The task is to find which of 13 crystals of three elements has a minimum optical phonon frequency of 82.76 cm⁻¹, within 3.00 cm⁻¹. We shall calculate the minimum optical phonon frequency with GFN1-xTB in tblite 0.8.0, taking one candidate after another. Earlier calculations give the volume per atom for every candidate, as shown here.

```
candidate,structure,volume per atom (Å³)
In4AsP3,P-4m2,26.94
ScGa3O6,R3,10.08
Al8AsP7,R3,19.79
Al4AsP3,R3m,21.51
Si5Ge2Pb,R3m,24.71
ZrV3C4,Pm-3m,9.62
In3As2P,Imm2,27.51
Ga5SbAs4,R3m,25.07
Si2PbN4,Imma,10.63
Si5Sn2C,Pm,20.30
Al5AsP4,R3m,21.47
ZrTi4N5,R-3m,9.34
SiGe2Sn,Pmm2,25.54
```

We can use earlier results for crystals of three elements here: those with a larger volume per atom mostly have a lower minimum optical phonon frequency, so this guides the choice.

Our first calculation is for Al4AsP3, and it gives 55.46 cm⁻¹. That is too low, so we pick a crystal with a smaller volume per atom: Al8AsP7, whose volume per atom is 19.79 Å³. It gives 84.09 cm⁻¹. With 84.09 cm⁻¹, Al8AsP7 is close enough to 82.76 cm⁻¹, so we can stop here.